A crystal with an elastic constant C13 of 42.92 GPa, within a tolerance of 7.00 GPa, is sought among 10 crystals of space group I4/mmm. Calculations are performed one crystal at a time, with PBEsol in the unnamed plane-wave code.

Values of formation energy from earlier calculations are given for all candidates in the following table.

```
candidate	formation energy (eV/atom)
TaPd2	-0.465
V4Pd5	-0.204
Ca4As2O	-1.760
PtRhIr2	0.043
Hf2Nb2C3	-0.692
Nb8Au	-0.065
K2Na3Br5	-1.723
ZrH2	-0.674
SrVAs2	-0.716
Nb8Ru	-0.118
```

Earlier results for crystals of space group I4/mmm show that those with a higher formation energy mostly have a higher elastic constant C13. This is used to guide the choice of candidates.

1. A first calculation for Ca4As2O gave an elastic constant C13 of 30.02 GPa.
2. To bring the value up, the next pick had a higher formation energy. It was K2Na3Br5, whose formation energy was -1.723 eV/atom, and the result was 6.80 GPa.
3. Contrary to expectation, K2Na3Br5 gave a result further from the target, so the formation energy cannot serve as the sole guide. Further candidates are considered. Being below the target, the result points to a higher formation energy. For SrVAs2 (formation energy -0.716 eV/atom), the calculation gave 47.14 GPa.

The value falls within the tolerance, so the search was stopped at this crystal.